**AlAgTe2 (I-42d): setting the maximum zone-centre phonon frequency without LO shift by biaxial strain in the (110) plane**

The question is which biaxial strain in the (110) plane brings the maximum zone-centre phonon frequency without LO shift of AlAgTe2 (I-42d) to 316.0 cm⁻¹, within 0.5 cm⁻¹. Calculations with PBEsol in the unnamed plane-wave code answer it. The available settings are -1.6, -0.8, 0, +0.8 and +1.6 %. No others can be run.

Run one is at 0 %. It gives 311.4 cm⁻¹. This undershoots the target. A second setting, +1.6 %, tests the direction. The result is 306.4 cm⁻¹. Fitting a straight line to the last two points puts the target at about -1.47 %. The run at -1.6 %, the nearest option, gives 316.3 cm⁻¹. This matches the target within the tolerance. The search ends here.

All runs appear below in the order in which they were made.

| strain (%) | max. phonon at Γ, no LO shift (cm⁻¹) |
|---|---|
| 0 | 311.4 |
| 1.6 | 306.4 |
| -1.6 | 316.3 |